A crystal with a mean nearest-neighbour distance of 2.62 Å within 0.01 Å is sought among 11 crystals that contain hafnium. The calculations, performed one candidate at a time, employ PET-MAD-S 1.6 in UPET 0.3.1.

The mean atomic mass of each candidate, already known, is listed below.

```
candidate,mean atomic mass (u)
Ba2ZrHfO6 (P4/mmm),64.0
SrHfO3 (Imma),62.8
Zr2HfTiN4 (Cccm),58.1
Hf4NbC3N2 (Imm2),87.1
Hf2Ti3NbN6 (C2/m),56.5
Zr3Hf2CN4 (R-3m),69.9
Mg4HfN4 (P-43m),36.9
ScHfN2F (P-6m2),54.1
HfSi2C3 (P6_3mc),45.1
HfSi (P6_3/mmc),103.3
Zr2HfCN2 (Cmcm),66.8
```

Within crystals that contain hafnium, a higher mean atomic mass has mostly been found together with a larger mean nearest-neighbour distance in previous results, and this observation informs which candidate is examined next.

The initial candidate, Ba2ZrHfO6, returns a mean nearest-neighbour distance of 2.26 Å.

With the result too low, HfSi is selected for its higher mean atomic mass (103.3 u). Its calculated value is 2.62 Å.

This crystal is therefore the one sought, and the search ends after two runs.